# A target bulk modulus among crystals that contain magnesium

The search looks among 13 crystals that contain magnesium for one with a bulk modulus of 137 GPa, within 4 GPa. Each candidate is calculated in turn with PBE in SIESTA 5.4.2.

The formation energy of every candidate is known from earlier calculations. It is listed in the following table.

| candidate | structure | formation energy (eV/atom) |
|---|---|---|
| MgHgS2 | P4/mmm | −0.7903 |
| MgAl | WC type | 0.0277 |
| Sr2MgBiO6 | Fm-3m | −1.9626 |
| MgPd | CsCl type | −0.7268 |
| Mg3Bi2 | P-3m1 | −0.2073 |
| MgZnNF | P3m1 | −1.1323 |
| Li5Mg3 | Cmmm | −0.0497 |
| SrMgS2 | R-3m | −1.8587 |
| Mg3GaN | Pm-3m | −0.4497 |
| Li2LuMg | Heusler | 0.0960 |
| MgPt2 | cubic Laves | −0.5619 |
| MgCuSn | half-Heusler | −0.1370 |
| MgZnO2 | P-6m2 | −2.0604 |

In crystals that contain magnesium, the formation energy and the bulk modulus mostly move in opposite directions, as earlier results show. Those with a higher formation energy thus tend to have a lower bulk modulus. This guided the search.

MgHgS2 is calculated first. Its bulk modulus comes out as 72 GPa. This is too low. A crystal with a lower formation energy is next. This is MgZnO2, with a formation energy of −2.0604 eV/atom. It gives 137 GPa. This is the crystal that was looked for. No further crystals were checked.